Ba3Zr2SnO9 (Cmmm): finding the share of Ba replaced by Sr that gives the wanted mean nearest-neighbour distance

For Ba3Zr2SnO9 (Cmmm), which share of Ba replaced by Sr gives a mean nearest-neighbour distance of 2.278 Å? A result within 0.003 Å counts. We find out with MACE-MPA-0 in MACE. Pick from 0, 33.3, 66.7 and 100 %. Those are the only settings we can run.

We start at 100 %. The result is 2.220 Å. The first run sat at one end of the settings, and the value was too low. There is nowhere to go but the other way. So the next run uses 33.3 %, which gives 2.260 Å.

A straight line through the last two points meets the target at roughly 3 %. So we try 0 % next. The result is 2.279 Å. That is within the tolerance, so the search stops here.